### Finding the right biaxial strain in the (100) plane for a chosen volume per atom in TaNbRu2 (P4/mmm)

For TaNbRu2 (P4/mmm), the aim is a volume per atom of 15.771 Å³, within 0.050 Å³. The question is what biaxial strain in the (100) plane gets there, and PET-OMat-S calculations in UPET answer it. Not every setting is open to calculation. Runs can be carried out at -3, -1.5, 0, +1.5 and +3 % only.

A first calculation is made at −1.5 %. It returns 15.924 Å³. It is well established that stretching a crystal usually gives it more volume. Given that the current value is too high, −3 % is the natural next choice, and it yields 15.742 Å³. That meets the target within the tolerance, so no further runs are needed.